# A wanted volume per atom for Ti4Si3Ge (P2/m) by adjusting the biaxial strain in the (001) plane

At which biaxial strain in the (001) plane does the volume per atom of Ti4Si3Ge (P2/m) reach 15.27 Å³, within 0.03 Å³? Runs with PET-OMat-S in UPET answer this. Only the settings -1.2, 0, +1.2 and +2.4 % are available for calculation, and no values in between can be run.

At 0 %, the first calculation gives 15.11 Å³. It is known that stretching a crystal usually gives it more volume. Because the current value is too low, the next run used +1.2 % and obtained 15.29 Å³. Since the result is within the tolerance, the search ends.